Question for this entry: which of the 11 crystals of space group P-3m1 reaches a Grüneisen parameter of 1.48 (within 0.04)? Each candidate gets its own PBEsol calculation in Quantum ESPRESSO.

Earlier calculations give the following formation energies for the candidates:

| candidate | formation energy (eV/atom) |
|---|---|
| ZnBe2Cu3 | -0.0747 |
| CaCd2P2 | -0.5879 |
| Cs2RbI3 | -1.6816 |
| ScIn2N3 | -0.5987 |
| SrAl2Si2 | -0.3071 |
| CaMg2Sb2 | -0.7314 |
| BaSr2Hg3 | -0.5707 |
| Ca3TlCd2 | -0.4202 |
| Al3NiRu2 | -0.6940 |
| Cs3BrCl2 | -1.9896 |
| Be2AlRh3 | -0.7803 |

Among crystals of space group P-3m1, a higher formation energy has mostly gone with a smaller Grüneisen parameter in earlier results, so I let that guide the choice.

1. For Al3NiRu2, the first candidate, the result is 1.75.
2. Above target. Next candidate: SrAl2Si2, formation energy -0.3071 eV/atom, which is higher. It gives 1.18.
3. Linear estimate: formation energy about -0.5107 eV/atom. Nearest remaining: BaSr2Hg3, -0.5707 eV/atom. Result: 1.64.
4. A straight line through the last two results puts the target at a formation energy of about -0.4790 eV/atom. Among those left, Ca3TlCd2 comes nearest (-0.4202 eV/atom), and it gives 1.46.

Close enough to 1.48. This is the one.